**Li2ScRhO4 (P-3m1): finding the right pressure for a target band gap**

Take Li2ScRhO4 (P-3m1). Which pressure gives it a band gap of 2.946 eV, to within 0.005 eV? We'll find out by running HSE06 in VASP. The structures weren't relaxed with the same method. That was done beforehand with PBEsol. We can't pick any setting we like. We can run at 0, 2.5, 5 and 7.5 GPa, and only there.

The first run is at 0 GPa, and it gives 2.915 eV. Too low at the extreme setting. So we can drop that end and look only the other way. 5 GPa is next. The result is 2.977 eV. A linear estimate from the last two runs says about 2.5 GPa. Closest available is 2.5 GPa. It gives 2.944 eV. This one is within the tolerance. So we are finished. It took three runs.